On the pressure required for a prescribed lattice parameter a of HfNiSi2Ge2 (F222)

The aim is to identify the pressure for which HfNiSi2Ge2 (F222) exhibits a lattice parameter a of 4.927 Å within 0.003 Å. The calculations employ PET-OMat-S as implemented in UPET 0.3.1. In the present work, only the settings 0, 1.5, 3 and 4.5 GPa were accessible to calculation.

A first calculation is made at 3 GPa, giving 4.884 Å. The current value is too low. As pressure usually shortens the lattice parameters, the appropriate next setting is 1.5 GPa, for which the calculation returned 4.905 Å. A straight line through the last two runs reaches the target at approximately -0.1 GPa. The nearest available setting, 0 GPa, gives 4.929 Å. With this result inside the tolerance, the search is complete after three runs in total.

The runs described above are listed below in the order in which they were carried out.

```
pressure (GPa)  a (Å)
3               4.884
1.5             4.905
0               4.929
```